## Searching films that contain aluminium for a target band gap

Which of 11 films that contain aluminium has a band gap of 0.90 eV, within 0.10 eV? The band gap is calculated with r2SCAN in the unnamed plane-wave code, one candidate at a time. The table below collects the mean nearest-neighbour distance of the candidates, as found in earlier calculations.

| candidate | crystal structure | film | mean nearest-neighbour distance (Å) |
|---|---|---|---|
| TiAl2(010) | Cmmm | 6.1 Å | 2.73 |
| Al3InSb3As(11-20) | R3m | 4.3 Å | 2.66 |
| Al2GaP3(11-20) | P3m1 | 3.9 Å | 2.28 |
| Ta18Al19Ga2(10-11) | – | 13 Å, Ga at the surface | 2.63 |
| Al2CS(11-20) | R3m | 10.4 Å | 2.00 |
| AlN(10-10) | wurtzite | 13.6 Å | 1.85 |
| AlGa2InSb4(11-20) | R3m | 8.8 Å | 2.67 |
| AlNiCu2(110) | F-43m | 8.1 Å | 2.43 |
| Al3Ga3Sb2As4(010) | Cm | 12.5 Å | 2.48 |
| AlIn6(100) | C2/m | 5.8 Å | 3.06 |
| AlCu(100) | C2/m | 8.9 Å | 2.45 |

Since earlier results for films that contain aluminium show that those with a larger mean nearest-neighbour distance mostly have a smaller band gap, the mean nearest-neighbour distance of each candidate offered a guide to where its band gap would lie.

The first candidate is Ta18Al19Ga2(10-11), and its band gap comes out as 0.00 eV. With the value too low, a candidate with a smaller mean nearest-neighbour distance follows. Al2GaP3(11-20), whose mean nearest-neighbour distance is 2.28 Å, gives 2.51 eV. According to a straight line through the last two results, a mean nearest-neighbour distance of about 2.50 Å should meet the target. The closest of the remaining crystals is Al3Ga3Sb2As4(010), with 2.48 Å, which gives 0.87 eV. This is the crystal sought, since its result meets the target of 0.90 eV.